BaZrO3 (cubic perovskite): reaching a target band gap by varying the pressure

The question here is at which pressure the band gap of BaZrO3 (cubic perovskite) comes to 3.108 eV, to within 0.006 eV. Calculations with PBEsol in VASP 6.6.1 are used to find it. The settings open to us are limited to 0, 3, 6 and 12 GPa, so only these can be considered.

We start with 3 GPa and obtain 3.143 eV. The value is above the target. With only one run we cannot yet tell the direction, so we try 6 GPa next, which gives 3.176 eV. A linear estimate from the last two runs points to about -0.2 GPa. The nearest setting we can use is 0 GPa, and it gives 3.108 eV. Since this falls within the tolerance, the search ends after three runs.